# Finding the pressure that gives GeSe (rock salt) a target density

Target: a density of 5.74 g/cm³ ± 0.02 g/cm³ for GeSe (rock salt). The setting varied is pressure, and each run is an AM05 calculation in SIESTA 5.4.2. The available settings are limited to 0, 1, 2 and 4 GPa.

Starting at 0 GPa, the value obtained is 5.60 g/cm³.
The current value is too low, and pressure raises the density. The search therefore continued with 2 GPa, which produced 5.77 g/cm³.
With 0 GPa and 2 GPa on either side of the target, 1 GPa is chosen in between, yielding 5.69 g/cm³.
The search closes with no setting found. 2 GPa gives the closest result, 5.77 g/cm³, and is one of the two neighbouring settings 1 GPa and 2 GPa whose results bracket 5.74 g/cm³. Joining those results with a straight line gives about 1.6 GPa for the target.